Our task concerns ZrO2 (P4_2/nmc). We look for the share of Zr replaced by Hf at which its lattice parameter c is 5.2838 Å, within 0.0020 Å. The calculations use PBE and run in Quantum ESPRESSO. Keep in mind that only a few settings are available. They are 0, 25, 50, 75 and 100 %.

The first run is at 75 %. It gives 5.2506 Å. The value falls short of the target. To learn which way to go, we need another point. At 50 % we obtain 5.2604 Å. The direction was correct, but the step was too small. So we try 25 %. The result is 5.2713 Å. We are getting closer. To reach the target, we go further, to 0 %. This yields 5.2826 Å. That is what we wanted. The target of 5.2838 Å is reached within the tolerance, and the search ends after four runs.